The task here is to find the strain along [111] under uniaxial stress at which the minimum direct gap of CdSe (zinc blende) comes to 1.374 eV, within 0.005 eV. We answer it by calculation with GLLB-SC in GPAW. A word on the structures: they were relaxed with HSE06 before the calculations reported here. For this question the available settings are 0, +0.75, +1.5 and +2.25 %, and the answer must be drawn from among them.

Starting at +0.75 %, we find 1.343 eV. That lies below the target, but from one point we cannot yet tell the direction. A second run at +1.5 % gives 1.312 eV. A straight line through the last two runs reaches the target at about 0.00 %. The nearest setting available is 0 %, which gives 1.371 eV. The target of 1.374 eV is thus met within the tolerance, and the search ends.

The table below lists every run described above, in the order in which it was made.

| strain (%) | minimum direct gap (eV) |
|---|---|
| 0.75 | 1.343 |
| 1.5 | 1.312 |
| 0 | 1.371 |